This run series determines the strain along [100] under uniaxial stress at which the density of CoNiSi4 (C2/m) reaches 5.090 g/cm³, within 0.004 g/cm³. Each run is a PBEsol calculation in VASP. Runs are possible only at the following settings: -3.6, -2.4, -1.2 and 0 %.

The search starts at 0 %. The result is 5.035 g/cm³. The current value is too low. It is known that stretching a crystal usually lowers its density. The search therefore moves to -1.2 %, which gives 5.062 g/cm³. Fitting a straight line to the last two runs gives an estimate of -2.4 %. The run is made at -2.4 %, the nearest available setting. The result is 5.088 g/cm³. The result matches the target of 5.090 g/cm³ within the tolerance. No further runs are needed.